At which share of Os replaced by Ni does the lattice parameter a of AlOs (CsCl type) come to 2.8622 Å, within 0.0060 Å? We determine this with PET-OMAD-S in UPET 0.3.1. Calculations are possible at 0, 25, 75 and 100 % and at no intermediate or further settings.

The first run, at 0 %, gives 2.9922 Å. A first result above the target at the outermost setting leaves only one direction open. The search therefore turns to 75 % and finds 2.9038 Å.

The last step goes the right way but not far enough, so we continue to 100 % and obtain 2.8631 Å. This lies within the tolerance of the target, so the search ends.

All runs discussed above appear below, listed in the order in which they ran.

\begin{tabular}{lr}
\hline
share replaced (\%) & a (Å) \\
\hline
0 & 2.9922 \\
75 & 2.9038 \\
100 & 2.8631 \\
\hline
\end{tabular}